The task is to find, among 10 crystals of space group Imm2, one with an estimated Vickers hardness of 5.3 GPa, within 0.2 GPa. Candidates are calculated one by one with PBEsol in the unnamed plane-wave code.

For each candidate, the mean nearest-neighbour distance is known from earlier calculations. The table shows these values.

| candidate | mean nearest-neighbour distance (Å) |
|---|---|
| Al2Ga2InN5 | 1.95 |
| In5As2P3 | 2.56 |
| Al2Ga2InP5 | 2.38 |
| In3SbAsP | 2.64 |
| AlGa2AsN2 | 2.01 |
| Al5As2P3 | 2.38 |
| Ga5As2P3 | 2.37 |
| Al3As2P | 2.40 |
| SiSn | 2.54 |
| Ga3SbAsP | 2.46 |

We rely on a trend seen in crystals of space group Imm2. There, the estimated Vickers hardness is mostly lower when the mean nearest-neighbour distance is larger. The trend applies only to crystals of space group Imm2.

Al5As2P3 is calculated first and gives 6.5 GPa. Above target. We move to a larger mean nearest-neighbour distance and calculate Ga3SbAsP, at 2.46 Å. This gives 6.1 GPa. A straight line through the two latest results hits the target at a mean nearest-neighbour distance of roughly 2.62 Å. The best match left is In3SbAsP with 2.64 Å. Its value is 3.8 GPa. A straight line through the last two results puts the target at a mean nearest-neighbour distance of about 2.52 Å. Of the remaining candidates, SiSn comes nearest, at 2.54 Å. It gives 5.2 GPa. Its result lies within the tolerance of the target value, 5.3 GPa. This crystal is the one sought.